Suppose we want the uniaxial stress of NiSi2 (fluorite) to be -1.7 GPa, within 0.2 GPa. At which strain along [001] under uniaxial stress does this happen? We find out through calculations with RPBE, run in Quantum ESPRESSO. Only -2.4, -1.2, +1.2 and +2.4 % are available as settings for the runs, and any answer must be chosen from among them.

Our first calculation, at +2.4 %, yields 1.6 GPa. Since the result so far is too high and since more stretching needs more tensile stress, the sensible next step is +1.2 %. Running it gives 0.7 GPa.

If we draw a straight line through the two most recent results, it meets the target near -2.0 %. We therefore run at -2.4 %, the closest available setting, and get -1.6 GPa. This is close enough to -1.7 GPa to count as a match, so no further runs are needed. In total we made three runs.